We seek the share of P replaced by As at which GaP (zinc blende) has a transverse speed of sound of 2.942 km/s (tolerance 0.030 km/s). The transverse speed of sound is calculated with PBEsol, using VASP. Calculations can only be run at the following settings: 0, 25, 50, 75 and 100 %.

Starting at 75 %, the calculation gives 3.004 km/s. This is too high, and one run does not show which way to go, so a second run is made at 25 %. It gives 3.359 km/s.

Since the last step went the wrong way, 100 %, on the opposite side, is tried next, giving 2.847 km/s. Between the neighbouring settings 75 % and 100 % the result passes 2.942 km/s, but neither comes within the tolerance. The best available is 75 %, giving 3.004 km/s. Drawing a straight line between the two results, the target would be reached at about 85 %.